I look for a work function of 4.567 eV, within 0.030 eV, among 9 films with (11-20) faces that contain tellurium. The calculations are done with PBEsol in VASP 6.6.1, one crystal at a time. From earlier calculations I already know the mean nearest-neighbour distance of each candidate:

```
candidate          crystal structure   film  mean nearest-neighbour distance (Å)
Bi2TeSe(11-20)                  R-3m  7.0 Å                                2.966
V2Te2S(11-20)                  P-6m2  7.5 Å                                2.410
AuSbTe2(11-20)                   R3m  8.3 Å                                2.731
GaIn2Te2Se(11-20)               P3m1  4.2 Å                                2.730
MnPdTe2(11-20)                 P-3m1  6.2 Å                                2.642
Cr3Te2Se(11-20)                P-6m2  3.8 Å                                2.590
MnNiTe2(11-20)                  R-3m  7.6 Å                                2.569
ZnCoTe2(11-20)                   R3m  6.2 Å                                2.473
ZrTe(11-20)                NiAs type  7.4 Å                                2.806
```

Among films with (11-20) faces that contain tellurium, a larger mean nearest-neighbour distance has mostly gone with a smaller work function in earlier results, so I let that steer the search.

Starting with V2Te2S(11-20), I get 4.917 eV. Too high, then. I move to MnNiTe2(11-20), whose mean nearest-neighbour distance is larger at 2.569 Å, and get 4.576 eV. The result lies within the tolerance of the target, which makes this the crystal I wanted.